At what pressure does the volume per atom of TiNb3N4 (Pm-3m) reach 10.51 Å³ within 0.03 Å³? Runs with MACE-MPA-0 in MACE 0.3.16 settle this. Calculations are available only at 0, 5, 10, 15 and 20 GPa, so the answer must be chosen from these settings.

A first calculation at 0 GPa yields 10.66 Å³.

Because pressure lowers the volume per atom, a value that is too high calls for a move to 5 GPa. That setting gives 10.49 Å³.

The result is within the tolerance, which ends the search after two runs.

An interpolation between runs gives about 4.41 GPa as the setting for exactly 10.51 Å³.